### Locating the wanted shear modulus among crystals that contain aluminium

Goal: a shear modulus of 73.7 GPa, within 3.0 GPa, among 9 crystals that contain aluminium. One candidate per run, calculated with PET-OMat-S in UPET 0.3.1. The following formation energies come from earlier calculations on the candidates.

| candidate | structure | formation energy (eV/atom) |
|---|---|---|
| Y2Al4GaInN8 | C2/m | -0.88 |
| Al3CuIr | P3m1 | -0.59 |
| AlRu2Mo | Heusler | -0.31 |
| AlIn5P6 | Pm | -0.29 |
| Al3CuAs2Te2 | P-4m2 | -0.40 |
| Al3Cu2Rh | P4/mmm | -0.50 |
| Sc4AlGaN6 | C2/m | -1.46 |
| Al8As5P3 | Amm2 | -0.53 |
| Al4CoCu3 | P3m1 | -0.02 |

Within crystals that contain aluminium, candidates with a higher formation energy have mostly shown a lower shear modulus in earlier results, which directs the selection. The first candidate is Al3CuAs2Te2, with a shear modulus of 30.8 GPa. The result lies below the target, so the search moves to a lower formation energy. Y2Al4GaInN8, at -0.88 eV/atom, gives 108.8 GPa. From a straight line through the last two runs, the target lies near a formation energy of -0.66 eV/atom. Al3CuIr (-0.59 eV/atom) is nearest among the rest and gives 73.0 GPa. This is the crystal being looked for. The search ends after three runs.